# Finding the strain along [0001] under uniaxial stress that gives SrGaSnH (P3m1) a chosen volume per atom

For SrGaSnH (P3m1) we are looking for the strain along [0001] under uniaxial stress that gives a volume per atom of 22.915 Å³, with a tolerance of 0.040 Å³. The calculations use r2SCAN in VASP. Keep in mind that runs are possible only at 0, +1.5, +3 and +4.5 %, and at no other setting.

A first run at 0 % gives 22.128 Å³.

The result is too low. It helps to recall that stretching a crystal usually gives it more volume. Following that, we try +1.5 %, which gives 22.378 Å³.

If we draw a straight line through the last two points, it hits the target near +4.7 %. So we run at +4.5 %, the closest available setting, and get 22.890 Å³.

This result is close enough to the target of 22.915 Å³, which ends the search.

For reference, the table collects all of those runs in sequence.

| strain (%) | volume per atom (Å³) |
|---|---|
| 0 | 22.128 |
| 1.5 | 22.378 |
| 4.5 | 22.890 |